## Search over biaxial strain in the (001) plane for a target volume per atom of MoSiC (I4mm)

The aim was to find the biaxial strain in the (001) plane that brings the volume per atom of MoSiC (I4mm) to 12.3 Å³, within 0.1 Å³. I calculated it with PBE in VASP 6.6.1. Only the settings -1.6, -0.8, 0 and +0.8 % are open to calculation here.

The first run, at -1.6 %, gives 11.6 Å³. So far the value is too low. Since stretching a crystal usually gives it more volume, I moved to -0.8 %, which gives 11.8 Å³. A straight line through the two latest runs points to about +1.20 %. The nearest available setting is +0.8 %, where I obtained 12.3 Å³. With this result the search is finished, after three runs in total.

All runs are collected in the following table in the order in which they were carried out.

\begin{tabular}{lr}
\hline
strain (\%) & volume per atom (Å³) \\
\hline
-1.6 & 11.6 \\
-0.8 & 11.8 \\
0.8 & 12.3 \\
\hline
\end{tabular}